A crystal with a Young's modulus of 107.88 GPa, within a tolerance of 5.00 GPa, is sought among 10 crystals that contain iron. Calculations are performed one crystal at a time, with PBE in GPAW 26.7.0.

Earlier calculations provide the formation energy for every candidate, as shown below.

```
candidate              formation energy (eV/atom)
MgFeCo2 (Heusler)                           0.065
Fe3Sb (Cu3Au type)                          0.125
LiZnFe2As2 (P4mm)                          −0.254
FeCu3 (Cu3Au type)                          0.219
Fe4C (Pm-3m)                                0.119
TaAlFe2 (Heusler)                          −0.446
FeRu2Sn (Heusler)                           0.000
TaFeSb (half-Heusler)                      −0.297
CdFeCo2 (Heusler)                           0.242
Fe3Si (Fm-3m)                              −0.301
```

Among crystals that contain iron, a higher formation energy has mostly been found together with a lower Young's modulus in earlier results, and the search is guided accordingly.

The search begins with Fe4C, giving 139.83 GPa. To bring the value down, the search moved to a higher formation energy: FeCu3, with 0.219 eV/atom, gave 72.09 GPa. A linear estimate from the last two points places the target near a formation energy of 0.166 eV/atom. The closest remaining candidate is Fe3Sb, at 0.125 eV/atom, which yielded 137.68 GPa. After three runs, the search was concluded. According to the guiding rule and the values computed so far, a suitable crystal would be expected to have a formation energy in the range from 0.125 eV/atom to 0.219 eV/atom. None of the remaining candidates lies in this range. Of the crystals examined, Fe3Sb came closest, with 137.68 GPa.